Determination of the share of Sn replaced by Hf that yields a prescribed volume per atom in SnO2 (Pbcn)

Calculations with PBEsol in the unnamed code are used to find the share of Sn replaced by Hf for which SnO2 (Pbcn) attains a volume per atom of 12.037 Å³, to within 0.008 Å³. The settings considered here are restricted to 0, 25, 50 and 75 %.

The search is begun at 75 %, where 12.090 Å³ is found.

Since the result at the outermost setting already exceeded the target, only settings on one side were left. The calculation was then repeated with 50 %, which gave 12.038 Å³. The result is therefore sufficiently close to the target of 12.037 Å³, and no further runs were needed.